# Screening of crystals that contain nitrogen for a target formation energy

r2SCAN+rVV10 calculations in VASP are used to identify, among 15 crystals that contain nitrogen, a crystal whose formation energy equals -1.456 eV/atom within 0.060 eV/atom. One candidate is calculated at a time.

Values of the mean nearest-neighbour distance from earlier calculations are given below for all candidates.

```
candidate   structure  mean nearest-neighbour distance (Å)
Ta2N             R-3m                               2.1909
HfSi4GeN8         R3m                               1.8610
NbMoN2           Pmm2                               2.2031
Ga3B3AsN5        P3m1                               1.7197
AlGa2BN4         P3m1                               1.7704
AlBAsN             Cm                               1.7759
Al2B4As3N3       Amm2                               1.6966
TaN         rock salt                               2.1993
Ga3B3SbN5        P3m1                               1.7441
ZrHfCN           P3m1                               2.2927
InB5P3N3         Amm2                               1.6428
TiN         rock salt                               2.1159
Hf2TaNbN4        Pmm2                               2.2220
Ga3B3PN5         P3m1                               1.7085
ScGaN2           P3m1                               1.9862
```

The choice of candidates is guided by earlier results for crystals that contain nitrogen, in which those with a larger mean nearest-neighbour distance mostly show a lower formation energy. The search begins with AlBAsN, for which a formation energy of -0.400 eV/atom is calculated. The result lies above the target, and the next candidate is therefore NbMoN2, whose mean nearest-neighbour distance is larger at 2.2031 Å. A value of -0.934 eV/atom is obtained. Since this result is too high, a crystal with a larger mean nearest-neighbour distance is selected next: ZrHfCN, with 2.2927 Å, which gives -1.463 eV/atom. The target of -1.456 eV/atom is thus met by this crystal, and no further candidates were examined.